## Pressure as a control parameter for the minimum direct gap of Bi2Se3 (Pnma)

This section describes a search for the pressure that brings the minimum direct gap of Bi2Se3 (Pnma) to 0.901 eV, with a tolerance of 0.010 eV. All runs use r2SCAN+rVV10 in VASP 6.6.1. Relaxed structures from LDA served as input for the calculations reported here. Only the settings 0, 1.5, 3 and 6 GPa are available for runs.

Starting at 3 GPa, the first result is 1.006 eV. Because a single run gives no indication of how the setting should be changed to lower the value, a second run is performed at 1.5 GPa. The result is 1.081 eV.

From a linear estimate based on the last two results, the target is expected near 5.1 GPa. The closest setting that can be used is 6 GPa, where 0.906 eV is obtained. The target is met at 6 GPa, where the value is 0.906 eV. The search required three runs.